For Ga2BP3 (Cmc2_1), the strain along [010] under uniaxial stress is sought at which the mean nearest-neighbour distance amounts to 2.1026 Å, with a tolerance of 0.0006 Å. Calculations with PBEsol in ABINIT serve to find it. The settings open to calculation are restricted to -1.5, -0.75, 0, +0.75 and +1.5 %.

A first calculation is made at 0 %, giving 2.0999 Å. Because the current result is too low and stretching a crystal usually moves its atoms apart, the search proceeds to +0.75 %. The value found there is 2.1023 Å. Since this falls within the tolerance, the search is complete, two runs having been made.